Share of F replaced by H as a means of setting the density of Cs2LiGaF6 (P-3m1)

Using UPET at the PET-MAD-S 1.6 level, we search for the share of F replaced by H at which the density of Cs2LiGaF6 (P-3m1) equals 4.088 g/cm³ within 0.100 g/cm³. In the present work, only the settings 0, 16.7, 66.7 and 100 % were accessible to calculation.

An initial calculation at 100 % yields 3.551 g/cm³. A result that is too low at the outermost setting leaves only one direction open. The subsequent run therefore used 16.7 %, for which the value was 4.300 g/cm³. Since the target is bracketed by the runs at 16.7 % and 100 %, an intermediate setting, 66.7 %, is chosen. It yields 3.820 g/cm³. Results for the neighbouring settings 16.7 % and 66.7 % lie on either side of the target of 4.088 g/cm³, and neither is within the tolerance. The best available setting is thus 16.7 %, which gives 4.300 g/cm³. Interpolating linearly between the two results yields an estimate of about 39 %.